I wanted to find the share of Zn replaced by Cd at which ZnS (P6_3mc) had a density of 4.809 g/cm³, to within 0.030 g/cm³, and ran Stillinger-Weber calculations in LAMMPS 22 Jul 2025 to find it. The calculations could only be run at 0, 37.5, 62.5, 87.5 and 100 %.

Starting at 37.5 %, I got 4.420 g/cm³.

The value was below the target, but a single run gave no direction, so I tried 62.5 % as well. That gave 4.614 g/cm³.

A straight line through the last two runs reached the target at about 88 %. The nearest available setting was 87.5 %, which gave 4.764 g/cm³.

The last two runs, joined by a straight line, pointed to about 95 %. The closest setting I could use was 100 %, and it gave 4.830 g/cm³.

With 4.830 g/cm³ at 100 %, the target of 4.809 g/cm³ was met, after four runs.